# Biaxial strain in the (11-20) plane and the band gap of MoS2 (P6_3/mmc)

For MoS2 (P6_3/mmc), the biaxial strain in the (11-20) plane is sought that gives a band gap of 0.824 eV to within 0.008 eV. Each setting is evaluated with PBE+D3(BJ) in VASP. Runs can be carried out at -1, 0, +1 and +2 %, and at no other settings.

For the first run, at 0 %, the value obtained is 0.780 eV. This is below the target, and a single run does not show in which direction to move, so a second run is made at -1 %. It gives 0.719 eV. The last two runs, joined by a straight line, point to roughly +0.7 %. Since +1 % is the nearest setting available, it is calculated next and gives 0.828 eV. That value is acceptable, and the search is complete.